At which share of B replaced by C does the lattice parameter c of AgB (P6_3/mmc) reach 3.12 Å, within 0.02 Å? Calculations with SevenNet-0 in SevenNet 0.13.0 answer the question. Calculations are available only at 0, 25, 50 and 75 %.

The search begins at 25 %, which gives 3.02 Å.

The value is too low, and a single run does not tell which direction to take, so a second run follows at 0 %, giving 3.12 Å. Since the value is now within the tolerance, no further runs are needed. The search took two runs in all.